**Biaxial strain in the (10-10) plane as a means of setting the in-plane stress of SiGe2Sn (R3m)**

The aim here is to find the biaxial strain in the (10-10) plane for which SiGe2Sn (R3m) has an in-plane stress of -1.29 GPa, within 0.10 GPa, using PET-OMat-S calculations in UPET. Runs are limited to -1, -0.5, +0.5 and +1 %, and no intermediate settings are available.

At +1 %, the starting point, the result is 1.12 GPa. So far the value is too high. It is known that more stretching needs more tensile stress. The search therefore moves to +0.5 %, which gives 0.55 GPa. Drawing a straight line through the two most recent points gives about -1.11 % for the target. The closest setting we can use is -1 %, and it yields -1.24 GPa. The deviation from the target is now within the tolerance. In all, three runs were made.